The question addressed is which of 11 crystals of space group I4/mmm has a density of 2.4 g/cm³, within 0.3 g/cm³. The density is calculated one candidate at a time with r2SCAN+D3(BJ) in VASP.

Known values of the mean atomic mass are available for every candidate, as listed here.

\begin{tabular}{lr}
\hline
candidate & mean atomic mass (u) \\
\hline
WP2 & 81.9 \\
HgBr & 140.2 \\
LiF & 13.0 \\
Mg3Cu2Cl2O4 & 30.4 \\
SrAl4 & 39.1 \\
Hf3Te2 & 158.1 \\
I & 126.9 \\
Ba2PbO4 & 78.0 \\
AuCl & 116.2 \\
Sr2CuBr2O2 & 61.5 \\
Zn3Cu2Cl2O4 & 41.6 \\
\hline
\end{tabular}

In choosing candidates, use is made of earlier results for crystals of space group I4/mmm, in which a higher density was mostly found where the mean atomic mass was higher.

A first calculation was made for AuCl, giving 9.1 g/cm³. Since the result was too high, Mg3Cu2Cl2O4 was chosen next for its lower mean atomic mass of 30.4 u. A value of 4.0 g/cm³ was obtained. That is too high, so the next candidate should have a lower mean atomic mass: LiF, with a mean atomic mass of 13.0 u. It gives 2.3 g/cm³. With this result, the crystal sought is identified, and the search is stopped.